Determination of the biaxial strain in the (0001) plane at which LuAlO3 (R3c) reaches a specified band gap

The aim is to determine the biaxial strain in the (0001) plane for which LuAlO3 (R3c) attains a band gap of 4.936 eV, within a tolerance of 0.020 eV. The calculations are carried out in VASP with PBEsol. Calculations are available only at the following settings: -0.8, 0, +0.8 and +1.6 %.

At 0 %, the initial calculation yields 5.115 eV. Being too high, this value calls for a second run, since the direction cannot be inferred from one point. At +0.8 % the result is 4.943 eV. The target is thus met at +0.8 %, with a value of 4.943 eV. The search took two runs.